At what biaxial strain in the (001) plane does the band gap of Sn4TeSeS2 (Pm) reach 0.250 eV, within 0.020 eV? We answer this with calculations using rVV10 in the unnamed plane-wave code. Only the following settings are available for runs: -2.4, -1.2, 0, +1.2 and +2.4 %.

We begin at 0 % and obtain 0.540 eV.
Too high, but a single point says nothing about the slope. We therefore run at +2.4 %, which gives 0.721 eV.
That step led away from the target, so we go to the other side, to −1.2 %, and find 0.407 eV.
A straight line through the last two runs reaches the target at about −3.0 %. The nearest available setting is −2.4 %, which gives 0.250 eV.
Since this is within the tolerance, the search is finished after four runs.